At which biaxial strain in the (001) plane does the mean nearest-neighbour distance of YSc4In3N8 (Pm) reach 2.2664 Å, to within 0.0020 Å? Calculations with PBEsol in VASP 6.6.1 answer this. No setting other than -2, -1, 0, +1 and +2 % can be run.

The search begins at 0 %, which gives 2.2585 Å. +2 % is tried next because the value so far is too low and stretching a crystal usually moves its atoms apart. The result is 2.2759 Å.

A straight line through the two latest points meets the target at roughly +0.9 %. Next is +1 %, the nearest available, giving 2.2673 Å. This lies close enough to the target of 2.2664 Å, and the search stops after three runs.